## Target mean nearest-neighbour distance: candidates among crystals of space group P-6m2

The aim is to find, among 12 crystals of space group P-6m2, one with a mean nearest-neighbour distance of 2.5386 Å to within 0.0400 Å. Each candidate is calculated in turn with PBE in VASP. The table below lists the mean atomic mass of each candidate, which is already known:

| candidate | mean atomic mass (u) |
|---|---|
| InAg9Sb2 | 111 |
| LaGaIn | 108 |
| Nb4WC2N3 | 62 |
| V3Cu3Sn2 | 73 |
| ScV2N2Cl | 35 |
| Pd2BiAs | 124 |
| NaYMn2O6 | 32 |
| Na2LiBiO4 | 41 |
| La4P2Te3 | 111 |
| TaNb2P3 | 77 |
| In3BrCl2 | 83 |
| Cr2SbP | 64 |

Among crystals of space group P-6m2, a higher mean atomic mass has mostly gone with a larger mean nearest-neighbour distance in earlier results, and the search uses this as a guide.

We begin with NaYMn2O6, which gives 2.0388 Å. Too low. The next choice is V3Cu3Sn2, whose mean atomic mass of 73 u is higher, and its result is 2.5761 Å. The result is close enough to 2.5386 Å, and this crystal completes the search.